Which of 9 crystals of space group Pnnm has an isotopically pure lattice thermal conductivity at 300 K of 44.7 W/(m K), within 0.6 W/(m K)? We answer this by calculating one candidate at a time with PBEsol in VASP 6.6.1. For each candidate, the transverse speed of sound is known from previous calculations, as listed here.

| candidate | transverse speed of sound (km/s) |
|---|---|
| FeSe2 | 3.7 |
| OsP2 | 4.1 |
| RuP2 | 4.8 |
| OsAs2 | 3.4 |
| FeAs2 | 4.0 |
| OsSe2 | 3.0 |
| FeP2 | 5.6 |
| RuAs2 | 3.7 |
| RuSe2 | 3.3 |

Among crystals of space group Pnnm, a higher transverse speed of sound mostly goes with a higher isotopically pure lattice thermal conductivity at 300 K, as earlier results show. We use this to choose which candidate to calculate.

1. The first calculation, for FeSe2, gives 35.5 W/(m K).
2. We are below the target and go to a higher transverse speed of sound: the calculation for OsP2, with a transverse speed of sound of 4.1 km/s, yields 44.9 W/(m K).

This value matches the target of 44.7 W/(m K), so the crystal is the one sought, and we stop here.